The task is to find the pressure at which SrSc2NbO6 (R32) has a density of 4.875 g/cm³, within 0.010 g/cm³. Calculations with PBE in CP2K provide the answer. For this task, you pick your runs from 0, 1.5, 3, 4.5 and 6 GPa and from nothing else.

You start at 1.5 GPa and obtain 4.697 g/cm³.

So far the result is too low. We know that pressure raises the density. This tells us which side to search, and the next run uses 4.5 GPa, which gives 4.816 g/cm³.

A linear estimate from the last two runs points to about 6.0 GPa. You take the closest setting, 6 GPa, and get 4.871 g/cm³.

That meets the target within the tolerance. The search ends here, after three runs.